I want to find the pressure at which TaVS5 (I4mm) has a density of 2.983 g/cm³, within 0.009 g/cm³. For this, I run PBE calculations in CP2K 2026.2. The protocol allows runs at 0, 1, 2 and 3 GPa and at no other settings.

At 0 GPa, the first calculation yields 2.925 g/cm³. The last run left the value too low. Given that pressure raises the density, the next setting should be 1 GPa. With it I get 2.982 g/cm³. That meets the target of 2.983 g/cm³ within the tolerance, and the search ends after two runs.